We look for the biaxial strain in the (001) plane at which the maximum zone-centre phonon frequency without LO shift of In4As3P (Pmm2) equals 277 cm⁻¹, allowing a tolerance of 1 cm⁻¹. The answer comes from calculations with PBE in VASP 6.6.1. The runs were limited to 0, +1.2, +2.4 and +3.6 %, and any answer has to be chosen from among these settings.

We begin at 0 %, where the calculation gives 288 cm⁻¹. The search began at one boundary of the settings, where the value proved too high. Moving to the only side left, it tries +2.4 % and finds 281 cm⁻¹.

Drawing a straight line through the last two points gives about +3.8 % for the target. The nearest setting we can use is +3.6 %. It gives 277 cm⁻¹. That result is close enough to the target of 277 cm⁻¹, and no further runs are needed.